This search looks for the pressure that gives HgO (rock salt) a lattice parameter a of 4.7738 Å ± 0.0080 Å. The runs are made with MACE-MPA-0 in MACE. Runs are possible only at 0, 4, 8, 12 and 16 GPa.

A first calculation at 0 GPa yields 4.9353 Å. So far the value is too high. It is known that pressure usually shortens the lattice parameters. This points to 8 GPa as the next setting. The result is 4.8441 Å. The linear estimate from the last two runs is about 14.2 GPa. The next run uses the nearest available setting, 16 GPa, and gives 4.7742 Å. The result is close enough to the target. No further runs are needed.